At which thickness of a film with (110) faces does the electron affinity of CdTe (zinc blende) reach 3.5 eV, within 0.1 eV? PBE calculations in GPAW 26.7.0 answer this. The answer is limited to the computed settings, which are 4.7, 7, 9.4 and 11.7 Å.

Starting at 7 Å, the run gives 3.8 eV. The value is above the target. With one point the direction is unknown, so the next run is at 11.7 Å, giving 4.0 eV.

Since the last step led away from the target, the search turns to 4.7 Å. The result is 3.5 eV. This value is close enough to 3.5 eV, so no further runs are needed. Total: three runs.